## Search for a target volume per atom among crystals that contain oxygen

Among 11 crystals that contain oxygen, a crystal is sought whose volume per atom equals 12.41 Å³, within 0.20 Å³. Each candidate is calculated in turn with PBE+U in VASP 6.6.1. Listed below is the mean atomic mass of each candidate, known before the search.

| candidate | mean atomic mass (u) |
|---|---|
| Na3VCuO4 (Cmcm) | 27.49 |
| VRhO3 (R3c) | 40.37 |
| BaV4In2O12 (I-4) | 40.14 |
| MnCdCuO4 (Cmcm) | 42.13 |
| Li4TiVO6 (C2/c) | 18.55 |
| V2CdP2O10 (Fdd2) | 29.08 |
| Mn4CdFeO8 (F-43m) | 36.86 |
| Li5Zr2Co3O10 (P1) | 27.70 |
| Mg2VCoO6 (P2_1/m) | 25.45 |
| Cd2FeNiO5 (Ima2) | 46.59 |
| Ca3CrNiO6 (C2/c) | 29.72 |

For crystals that contain oxygen, earlier results indicate that the volume per atom is mostly larger where the mean atomic mass is higher. This trend guides the choice.

The search starts with VRhO3, whose volume per atom is found to be 10.75 Å³. The value is below the target. Moving to a higher mean atomic mass, the search turns to Cd2FeNiO5 (46.59 u), which gives 12.37 Å³. This crystal is therefore the one sought, and the search ends.